The aim of this search is to find the biaxial strain in the (010) plane at which the mean nearest-neighbour distance of CO2 (Ima2) reaches 1.392 Å, within 0.001 Å. The question is answered with MACE-MPA-0 calculations in MACE. It should be kept in mind that the runs are restricted to the settings -2, -1, 0, +1 and +2 %.

As a starting point, a run at 0 % yields 1.400 Å. So far the value is too high. Since stretching a crystal usually moves its atoms apart, the next setting should lie on the side that corrects this, and -1 % was chosen. It gave 1.396 Å.

Drawing a straight line through the last two runs places the target near -2.0 %. The closest setting that can be used is -2 %, and there the result is 1.392 Å. This is close enough to the target to end the search, which took three runs in total.